This search looks for the strain along [0001] under uniaxial stress at which ZnPbSeS (P3m1) has a minimum direct gap of 1.056 eV, within 0.010 eV. Each run uses r2SCAN+rVV10 in VASP. Geometries were taken from a rev-vdW-DF2 relaxation done beforehand. Runs are available only at -3, -1.5, 0, +1.5 and +3 %.

At 0 %, the first run gives 0.932 eV. This lies below the target. A single run cannot show the trend, so the next run is at +3 %. The result is 1.052 eV. This is within the tolerance of the target, so the search stops.